**Which pressure gives WMoTe3Se (P3m1) the minimum direct gap we want?**

For WMoTe3Se (P3m1), which pressure gives a minimum direct gap of 0.79 eV, within 0.01 eV? I find out by running PBEsol calculations in FLEUR MaX-R8.1. All calculations start from structures relaxed with another method, rev-vdW-DF2. Keep in mind that the calculations cover just 0, 1, 2 and 3 GPa. Values in between were not computed.

I begin with 0 GPa, which yields 0.71 eV.
Too low on the first run, at a setting that cannot be pushed further: so the remaining candidates all lie on one side. The next run uses 2 GPa and gives 0.79 eV.
The result lies within the tolerance, so I am done after two runs.